I wanted to know at which biaxial strain in the (001) plane the volume per atom of Sr3Ti2NbO9 (P4/mmm) would come to 11.913 Å³, within 0.040 Å³. This was worked out with PBE calculations in VASP 6.6.1. For this question, the available settings were -4.5, -3, -1.5 and 0 %, and each run used one of these values.

At -3 %, the first calculation gave 12.162 Å³.

At this point the value was too high. From physics, stretching a crystal usually gives it more volume. Following this, -4.5 % was run next and gave 11.919 Å³. As this was close enough to 11.913 Å³, the search was finished.